### Biaxial strain in its plane needed for a given minimum direct gap in BN (single layer)

The question here is at which biaxial strain in its plane the minimum direct gap of BN (single layer) reaches 4.52 eV, within 0.01 eV. It is answered with PW91 calculations in Quantum ESPRESSO 7.5. For this question the available runs cover 0, +0.8, +1.6 and +2.4 % only.

Starting at +1.6 %, the calculation gives 4.56 eV.

The result is above what is sought. To learn which way the setting should change, a second calculation is done at +2.4 %, which gives 4.50 eV. No available setting reaches the target of 4.52 eV within the tolerance. It falls between the results of the neighbours +1.6 % and +2.4 %, of which +2.4 %, with 4.50 eV, is the closer. Joining the two results with a straight line puts the target at approximately +2.13 %.